## Finding the pressure at which InPd (CsCl type) reaches the wanted mean nearest-neighbour distance

The question here is at which pressure the mean nearest-neighbour distance of InPd (CsCl type) reaches 2.8116 Å, within 0.0030 Å. I answered it with PBEsol calculations in VASP. Keep in mind that we can run it at 0, 3, 6 and 9 GPa, and at no other setting.

The first run, at 9 GPa, gave 2.7612 Å.

The value so far is too low. Since pressure usually brings the atoms closer together, the next setting belongs on the side that corrects this, so I tried 3 GPa, which gives 2.7938 Å.

The linear estimate from the two latest runs is about -0.3 GPa. At 0 GPa, the nearest setting available, the result was 2.8131 Å.

This result is close enough to 2.8116 Å, so no further runs are needed. The search took three runs in total.